The aim is to find which of 11 crystals that contain sodium has a mean nearest-neighbour distance of 3.09 Å, within 0.04 Å. The mean nearest-neighbour distance is calculated for one candidate at a time with PET-OMAD-S in UPET.

For every candidate, the mean atomic mass is known beforehand, as shown below.

```
candidate,mean atomic mass (u)
NaY2CuS4 (Cmcm),49.1
NaW3O9 (P6/mmm),55.3
NaPbI3 (cubic perovskite),122.2
NaSrAs (half-Heusler),61.8
NaLi3O2 (Pn-3m),12.6
NaBiS2 (R-3m),74.0
KNaAl2Te4 (I422),78.3
NaZn4As3 (P4/mmm),63.7
NaScPd2 (P4/mmm),70.2
K3NaCu4Mo4N8 (I-4m2),44.5
Cs2NaInI6 (P4/mmm),116.5
```

The next candidate was chosen using a trend from earlier results for crystals that contain sodium: a higher mean atomic mass mostly goes with a larger mean nearest-neighbour distance.

1. Starting with NaZn4As3, the calculated mean nearest-neighbour distance is 2.62 Å.
2. Because this is too low, we move to a higher mean atomic mass and calculate KNaAl2Te4, whose mean atomic mass is 78.3 u. This gives 2.84 Å.
3. The value lies below the target. The next candidate, Cs2NaInI6, has a higher mean atomic mass of 116.5 u and gives 3.12 Å.

This crystal meets the target within the tolerance, which ended the search after three runs.